The task was to determine the biaxial strain in the (001) plane that brings the volume per atom of Ti2Pt2SiGe (P-4m2) to 17.58 Å³ within 0.02 Å³. I used PET-OMat-S in UPET for this. Only the settings -0.75, 0, +0.75 and +1.5 % can be run, and no values in between.

The first run, at +1.5 %, gave 17.70 Å³.

It is known that stretching a crystal usually gives it more volume. As the value was too high, the next run used +0.75 %, and the result was 17.59 Å³. As this is within the tolerance, no further runs were needed. The search took two runs in total.